Search among crystals of space group P4/mmm for a specified mean nearest-neighbour distance

The aim is to identify, among 12 crystals of space group P4/mmm, one whose mean nearest-neighbour distance equals 2.8832 Å within 0.0400 Å. Each candidate is calculated separately in VASP using r2SCAN+rVV10.

Each candidate is listed below with its previously known mean atomic mass.

| candidate | mean atomic mass (u) |
|---|---|
| Ba2NbFeO6 | 51.94 |
| NbWMo2 | 117.16 |
| LaLuAl2O6 | 46.38 |
| SrTi2PbO6 | 48.65 |
| GeSiC2 | 31.18 |
| YInN2 | 57.94 |
| Na2ClF | 25.11 |
| CuAu | 130.26 |
| TiSnPb2O6 | 67.70 |
| InAgO | 79.56 |
| MgSnTe2 | 99.55 |
| LaPbBi2 | 191.02 |

For crystals of space group P4/mmm, previous results show a tendency for the mean nearest-neighbour distance to be larger where the mean atomic mass is higher. This is used to guide the search.

For the first candidate, Ba2NbFeO6, the calculation yields 2.1441 Å.

With the value too low, CuAu is chosen next for its higher mean atomic mass of 130.26 u. The calculation returns 2.6853 Å.

Too low. The search turns to LaPbBi2, whose mean atomic mass of 191.02 u is higher, and finds 3.4612 Å.

The search ends here without a match. Judging by the results obtained so far and by the rule that guided the search, the crystal sought should have a mean atomic mass between 130.26 u and 191.02 u, yet none of the candidates not yet computed falls within that interval. The closest value found was that of CuAu, at 2.6853 Å.